Here the share of As replaced by Sb is varied until the band gap of Al5GaAs5P (Pm) comes to 0.527 eV, allowing 0.020 eV either way. Each run is a PBE calculation in Quantum ESPRESSO 7.5. Only the following settings can be run: 0, 40, 60, 80 and 100 %.

Starting at 40 %, the calculation gives 0.573 eV.

Too high so far. To see which way the value moves, a second run at 80 % is needed, and it gives 0.462 eV.

The linear estimate from the last two runs is about 57 %. The nearest setting I can use is 60 %, and it gives 0.529 eV.

That counts as a match for the target, and the search is finished after three runs.